Which biaxial strain in the (001) plane gives ZrHfO4 (I4_1/a) the wanted electronic permittivity

Using PBEsol in VASP 6.6.1, I searched for the biaxial strain in the (001) plane at which ZrHfO4 (I4_1/a) has an electronic permittivity of 5.383, to within 0.005. The available runs cover 0, +1.5, +3 and +4.5 % and nothing in between.

I start at +4.5 % and get 5.464. My first run used a setting at one end of the available range, and the value came out too high. That left only the settings on one side. I ran +3 % next, and it gave 5.419. From a straight line through the last two runs I expect the target near +1.8 %, so I go to +1.5 %, the closest available. The result is 5.386. That meets the target: at +1.5 % the value is 5.386, reached after three runs.